# Picking one of the crystals of three elements by its density

The goal is a density of 2.6 g/cm³, within 0.3 g/cm³. The candidates are 10 crystals of three elements. We calculate them one after the other with PBEsol, using VASP 6.6.1.

The table below lists the known mean atomic mass of each candidate.

| candidate | structure | mean atomic mass (u) |
|---|---|---|
| Co4Si3Ge | Pmc2_1 | 49 |
| NaSrHg2 | Heusler | 128 |
| TiGeO4 | Pmma | 31 |
| Ga4SeS3 | Pm | 57 |
| Si5GeC2 | Cm | 30 |
| Ag3Au3Pb2 | R3m | 166 |
| SrMg2Si2 | P-3m1 | 38 |
| TaNb2P3 | Fdd2 | 77 |
| Ga2Ni9Ge | P-3m1 | 62 |
| NaS3N | R-3c | 27 |

For crystals of three elements, earlier results show that a higher mean atomic mass mostly goes with a higher density. We use this to pick the next candidate.

The first candidate is Ga4SeS3. The calculation gives 4.1 g/cm³.

This is too high. So we pick a crystal with a lower mean atomic mass: SrMg2Si2, with 38 u. It gives 2.5 g/cm³.

So this crystal is the one we wanted. We stop.